### Search over pressure for a target lattice parameter a of ScPb2BiO6 (P4/mmm)

At which pressure does the lattice parameter a of ScPb2BiO6 (P4/mmm) reach 4.141 Å, within 0.003 Å? Calculations with PBE in VASP are used to find it. No settings other than 0, 1.5, 3 and 6 GPa can be run.

Starting at 0 GPa gives 4.201 Å. The search moves to 3 GPa, because the value is too high and pressure usually shortens the lattice parameters. At 3 GPa the result is 4.169 Å. A linear estimate from the last two runs puts the target near 5.6 GPa. The next run is at 6 GPa, the closest setting available, and gives 4.141 Å. This is within the tolerance, and the search ends after three runs.